The aim is to find, among 10 crystals that contain tellurium, one with a band gap of 1.607 eV (tolerance 0.070 eV). Each candidate is calculated in turn with PBE in GPAW. The input structures are PBEsol-relaxed.

The table lists the candidates and their mean atomic mass, which is known in advance.

```
candidate,mean atomic mass (u)
Hg3SnTeS3 (Pmm2),118
MgZn2Te3 (Imm2),90
Cs2TeI3Br3 (R3m),113
RbTlTe2 (P6_3/mmc),136
TeO2 (P4_32_12),53
Sn4Pb6Te6SeS3 (C2),133
Zn3CdTe4 (Pm),102
Sr2CdTeO6 (C2/m),51
Mg3Zn2CdTe6 (P3m1),90
Cd3HgTe2SeS (Cm),113
```

The choice is guided by earlier results for crystals that contain tellurium, where a higher mean atomic mass mostly came with a smaller band gap.

Starting with Sn4Pb6Te6SeS3, the band gap comes out as 0.000 eV. That is below target. Next is MgZn2Te3, with a lower mean atomic mass of 90 u. Result: 1.619 eV. That is close enough to 1.607 eV to be within the tolerance, so this crystal is the one sought.